Suppose we need a crystal with a Debye temperature of 367.83 K, within 10.00 K, from a set of 12 crystals that contain cadmium. Calculations with MACE-MPA-0 in MACE 0.3.16 are done for one candidate after another. For each candidate, the mean atomic mass is known in advance, as listed here.

```
candidate     structure  mean atomic mass (u)
Be3CdTe3Se         Pmm2                 75.15
Cd4SiSnO8          P2/m                 51.74
Mg3Zn2CdSe6        P3m1                 65.83
ScAl2InCd2O8         Pm                 40.47
Cd4SO3            Pm-3m                 66.21
Mg4CdPdAs4           Pm                 61.57
CdCu2SnSe3S          Cm                 78.40
SrCaCd2         Heusler                 88.13
CdCuO2              R3m                 51.99
Ga4CdCuO8         F-43m                 41.63
MnCd4Te5           Imm2                114.26
MgCdHg2Te3S          Pm                119.09
```

Earlier results for crystals that contain cadmium show that those with a higher mean atomic mass mostly have a lower Debye temperature. This guides the choice of the next candidate.

For Mg3Zn2CdSe6, the first candidate, the result is 236.40 K. The result is too low. Following the rule of thumb, we pick ScAl2InCd2O8, which has a lower mean atomic mass of 40.47 u, and obtain 401.25 K. The last two results, taken along a straight line, point to a mean atomic mass of about 45.61 u. Among those left, Ga4CdCuO8 with 41.63 u is nearest, and it gives 425.88 K. Against expectation, Ga4CdCuO8 moved away from the target, a reminder that the mean atomic mass is only a rough guide. Since the result is too high, we move to Mg4CdPdAs4, whose mean atomic mass of 61.57 u is higher. Its result is 202.59 K. From a linear estimate based on the last two candidates, a mean atomic mass of about 46.81 u should meet the target. The nearest remaining crystal is Cd4SiSnO8, with 51.74 u, and its result is 369.91 K. It matches the target of 367.83 K, and the search stops with this crystal.